Target: a mean nearest-neighbour distance of 1.8927 Å for SiC (wurtzite), within 0.0010 Å, set by biaxial strain in the (10-10) plane. Runs use PBEsol in VASP 6.6.1. Runs can be performed at -1.2, 0, +1.2 and +2.4 % and at no other setting.

The search begins at +1.2 %, giving 1.8890 Å. Because stretching a crystal usually moves its atoms apart, a value that is too low calls for a move to +2.4 %. That setting gives 1.8932 Å. The target 1.8927 Å is met within the tolerance, which ends the search after two runs.